This section looks for the biaxial strain in the (0001) plane at which the volume per atom of MgTe (wurtzite) comes to 34.3 Å³ (to within 0.1 Å³). The calculations use PBEsol in SIESTA. Calculations can be run only at the following settings: -1, 0, +1 and +2 %.

We begin at 0 %, which gives 34.0 Å³. So far the result is too low. Given that stretching a crystal usually gives it more volume, the setting on the side indicated is +2 %, and it yields 34.6 Å³.

A linear estimate from the last two runs puts the target at roughly +1.0 %. We therefore run at +1 %, the closest available setting, and obtain 34.3 Å³. That is close enough to the target to count, and the search ends here.